Li5BiO (F-43m): matching a target lattice parameter a by varying the pressure

The question was at which pressure the lattice parameter a of Li5BiO (F-43m) reached 7.76 Å, within 0.03 Å. We answered it with PBE+D3(BJ)+SOC calculations in SIESTA 5.4.2. We could run the calculations at 0, 2, 4 and 8 GPa and at no other settings.

We started at 8 GPa. The result was 7.23 Å. The current value was too low. The next step followed from the fact that pressure usually shortens the lattice parameters. We chose 2 GPa. It gave 7.58 Å. The linear estimate from the last two runs was about -1.1 GPa. The nearest setting we could use was 0 GPa. There the value was 7.75 Å. This lay within the tolerance of the target, so we stopped.

The table shows each run in turn, from the first to the last.

```
pressure (GPa)  a (Å)
8                7.23
2                7.58
0                7.75
```